**Tuning the minimum optical phonon frequency of TiCu (P4/nmm) by shear strain between [100] and [001]**

Target: a minimum optical phonon frequency of 180.29 cm⁻¹ for TiCu (P4/nmm), within 0.60 cm⁻¹. Variable: shear strain between [100] and [001]. Method: HSE06 in the unnamed code. The calculations can be done at 0, +1.5, +3 and +4.5 % and at no other setting.

At +3 %, the first run gives 175.82 cm⁻¹. This is too low. One run does not show the direction. A second run at 0 % gives 183.43 cm⁻¹. By a linear estimate the target lies near +1.2 %. The nearest setting available is +1.5 %. Result: 180.52 cm⁻¹. At +1.5 %, 180.52 cm⁻¹. The target of 180.29 cm⁻¹ is reached.

The table lists all runs described above, in the order they were made.

```
strain (%)	min. optical phonon at Γ (cm⁻¹)
3	175.82
0	183.43
1.5	180.52
```